### Tuning the mean nearest-neighbour distance of ScBiO3 (R3c) by biaxial strain in the (0001) plane

Calculations with PBE, run in SIESTA 5.4.2, were set up to find the biaxial strain in the (0001) plane at which the mean nearest-neighbour distance of ScBiO3 (R3c) reached 2.133 Å, give or take 0.001 Å. Only a fixed set of settings was available for the simulations: -1.5, -1, -0.5 and 0 %.

Starting at 0 %, the calculation returned 2.136 Å. With the current value too high, the search drew on a basic fact: stretching a crystal usually moves its atoms apart. Following it, the next run was made at -0.5 % and gave 2.133 Å. That settled it. The result lay within the tolerance, and two runs had been enough.